I looked for the biaxial strain in the (0001) plane at which GaN (wurtzite) has an in-plane stress of −2.836 GPa, within 0.600 GPa. The runs used PET-OMat-S in UPET. The calculations can only be done at -1.5, -0.75, +0.75 and +1.5 %, so those are the values to pick from.

The first run, at +1.5 %, gave 5.951 GPa. The value is too high. From physics, more stretching needs more tensile stress. So the next run uses −0.75 %. The result is −3.131 GPa.

This lies within the tolerance of the target. The search took two runs. Between the runs, an interpolation puts exactly −2.836 GPa near −0.677 %.